### Which biaxial strain in the (0001) plane gives the wanted net spin moment per atom for ScFe2 (P6_3/mmc)

I look for the biaxial strain in the (0001) plane that gives ScFe2 (P6_3/mmc) a net spin moment per atom of 0.707 μB, within 0.006 μB. Method: LDA, run in VASP 6.6.1. Structural relaxation was done separately, with PBEsol. The available settings are -1, 0, +1 and +2 %, and nothing in between.

The first run, at 0 %, gives 0.667 μB.

Too low, direction unknown. I try +2 % and get 0.746 μB.

Drawing a straight line through the last two results, I expect the target at about +1.0 %. At +1 %, the nearest setting, the result is 0.710 μB.

This result is within the tolerance, so no further runs are needed.